Finding the biaxial strain in the (100) plane at which ZnCdSi2As4 (I-4) reaches a target maximum zone-centre phonon frequency without LO shift

In this protocol the biaxial strain in the (100) plane is varied until the maximum zone-centre phonon frequency without LO shift of ZnCdSi2As4 (I-4), calculated with PBE0 in the unnamed plane-wave code, matches 400.0 cm⁻¹ within 1.0 cm⁻¹. The setup permits computations at -1, 0, +1 and +2 %, and no further settings are included in the series.

The search opens with a run at 0 %, which gives 403.4 cm⁻¹. The first value is above the target, and to learn which direction to take, we perform a second run at +2 %, where the result is 392.5 cm⁻¹. The linear estimate from the last two runs places the target at roughly +0.6 %, so the next run is made at +1 %, the nearest setting available. It gives 398.0 cm⁻¹. No available setting meets the tolerance. The target of 400.0 cm⁻¹ lies between the results for the neighbouring settings 0 % and +1 %, but neither comes close enough. The closer of the two is +1 %, with 398.0 cm⁻¹, and a straight line between the two results reaches the target at about +0.6 %.